Locating the pressure at which Ru (hcp) attains a given elastic constant C33

At which pressure does the elastic constant C33 of Ru (hcp) come to 739 GPa, within 2 GPa? This was determined from PBEsol calculations performed in Quantum ESPRESSO. Runs are available at 0, 1.5, 3 and 4.5 GPa and at no other settings.

The search started at 1.5 GPa, where the value obtained was 715 GPa. The value is too low, and one point alone does not indicate the direction of the trend. A second run at 4.5 GPa gave 739 GPa. The result is within the tolerance, and no further runs were needed. In total the search took two runs.